**Share of Nb replaced by V as a control on the lattice parameter a of TaNbN2 (P31m)**

We ask at which share of Nb replaced by V the lattice parameter a of TaNbN2 (P31m) reaches 5.0492 Å, within 0.0070 Å, and answer with PET-OMAD-S calculations in UPET 0.3.1. Runs are available at 0, 33.3, 66.7 and 100 % and at no other setting.

We start at 0 % and obtain 5.1950 Å. With the first run at an end setting already too high, the search continues in the one direction left open. It tries 33.3 % and obtains 5.1424 Å.

Drawing a straight line through the last two results places the target near 92 %. We take 100 %, the nearest setting we can use, and obtain 5.0454 Å. This falls inside the tolerance, and no further run is needed.